Which of the crystals that contain hafnium reaches the target density

The study searches 16 crystals that contain hafnium for one with a density of 10.69 g/cm³, within 0.30 g/cm³. We compute the density for one candidate after another, using PBE in GPAW.

We start from the mean atomic mass, which the table gives for each candidate.

```json
[
  {"candidate": "Zr2HfNbS8 (C222)", "mean atomic mass (u)": 59},
  {"candidate": "HfTa3As2C2 (P3m1)", "mean atomic mass (u)": 112},
  {"candidate": "HfSi4GeN8 (R3m)", "mean atomic mass (u)": 34},
  {"candidate": "Zr3HfO8 (C2/m)", "mean atomic mass (u)": 48},
  {"candidate": "HfSi (Pnma)", "mean atomic mass (u)": 103},
  {"candidate": "HfH2 (fluorite)", "mean atomic mass (u)": 60},
  {"candidate": "HfSnSe4 (P4/mmm)", "mean atomic mass (u)": 102},
  {"candidate": "BaHfFe2Si2 (P4mm)", "mean atomic mass (u)": 81},
  {"candidate": "HfSiO4 (Pmc2_1)", "mean atomic mass (u)": 45},
  {"candidate": "HfNbC2 (P4/mmm)", "mean atomic mass (u)": 74},
  {"candidate": "HfPdSi (Pnma)", "mean atomic mass (u)": 104},
  {"candidate": "Hf2Ag (I4/mmm)", "mean atomic mass (u)": 155},
  {"candidate": "Sr2HfSnO6 (I4/m)", "mean atomic mass (u)": 57},
  {"candidate": "HfGe2SnO8 (I-4)", "mean atomic mass (u)": 48},
  {"candidate": "ZrHfWC (P-6m2)", "mean atomic mass (u)": 116},
  {"candidate": "Hf2Ta3WC6 (C2)", "mean atomic mass (u)": 96}
]
```

Earlier results for crystals that contain hafnium show that those with a higher mean atomic mass mostly have a higher density. This guides the choice of candidates. The search starts with Hf2Ag and yields 12.35 g/cm³. Since the value lies above the target, we choose a lower mean atomic mass and calculate ZrHfWC (116 u), which gives 11.70 g/cm³. From a linear estimate, the target lies at a mean atomic mass of about 55 u. Among the candidates left, Sr2HfSnO6 is closest with 57 u, giving 6.82 g/cm³. A linear estimate from the last two results suggests a mean atomic mass of about 104 u. Among those left, HfPdSi is closest with 104 u. Its result is 10.61 g/cm³. This crystal is the one the search looks for, so it ends here.